Our aim was to tune the share of Y replaced by Lu until the volume per atom of Y2O3 (R-3c) came within 0.07 Å³ of 14.62 Å³. All runs were done in MACE 0.3.16 with MACE-MPA-0+D3(BJ). The calculations could be done at 0, 25, 50, 75 and 100 % only.

The run at 25 % comes out at 14.32 Å³. This is too low, and one run cannot tell us which way to go, so we tried 50 % next. It gives 13.95 Å³. A linear estimate based on the last two runs gives about 5 %. We ran 0 %, as close to that as possible, and obtained 14.67 Å³. That lies within the tolerance of the target, so no more runs are needed.